Finding the biaxial strain in the (001) plane at which NiPtGe2 (P2_1/m) reaches a given in-plane stress

At what biaxial strain in the (001) plane does the in-plane stress of NiPtGe2 (P2_1/m) reach -1.8 GPa, to within 0.2 GPa? We answer this with calculations using MACE-MPA-0 in MACE. We are restricted to the settings -1.5, -0.75, +0.75 and +1.5 %, and no other runs can be performed.

At +0.75 %, the starting point, the result is 1.2 GPa. So far the value is too high. Since more stretching needs more tensile stress, the next setting should lie on the side that corrects this, and we therefore try -0.75 %, which gives -1.2 GPa. The last step went the right way but not far enough, so we continue further to -1.5 %. This gives -2.3 GPa. No available setting meets the tolerance. The target of -1.8 GPa lies between the results for the neighbouring settings -1.5 % and -0.75 %, but both miss it by too much. Of the two, -1.5 % comes closest, giving -2.3 GPa, and a straight-line interpolation between them places the target at about -1.16 %.